Dependence of the minimum direct gap of AlGaO3 (R3) on biaxial strain in the (0001) plane

Sought: the biaxial strain in the (0001) plane that gives AlGaO3 (R3) a minimum direct gap of 3.561 eV ± 0.050 eV. Method: PBEsol. Program: Quantum ESPRESSO 7.5. Calculations are available only at 0, +1, +2 and +3 %.

The first run, at 0 %, gives 4.041 eV. The value from the first run, taken at the outermost setting, was too high. This left one side of the range open, and +2 % was tried next, with the result 3.664 eV.

A straight line through the last two results puts the target near +2.5 %. At +3 %, the nearest setting available, the value is 3.425 eV. Neither +2 % nor +3 % gives a result within the tolerance, although the target 3.561 eV lies between their results and no setting lies between them. The better of the two is +2 %, at 3.664 eV. The linear estimate for the target is about +2.4 %.